### Adjusting strain along [001] under uniaxial stress to bring BP (zinc blende) to a target bulk modulus

Aim of these runs: find the strain along [001] under uniaxial stress at which the bulk modulus of BP (zinc blende) comes to 167.72 GPa within 0.60 GPa. Method: PBEsol, program: Quantum ESPRESSO. My calculations are restricted to 0, +0.8, +1.6 and +2.4 %, so the answer has to come from those runs.

I start at 0 %, which gives 169.34 GPa. Result of the first run too high, and that run used the extreme setting at its end of the range. So I can only move one way. +1.6 % gives 162.91 GPa.

The results at 0 % and +1.6 % bracket the target. I try +0.8 %, in between, and get 166.16 GPa. No setting reaches 167.72 GPa within the tolerance. The neighbouring settings 0 % and +0.8 % give results on either side of it, but neither is close enough. The closest is +0.8 %, at 166.16 GPa. A straight line between the two results reaches 167.72 GPa at about +0.41 %.

Below is each run from the steps above, kept in the order I carried them out.

```
strain (%),bulk modulus (GPa)
0,169.34
1.6,162.91
0.8,166.16
```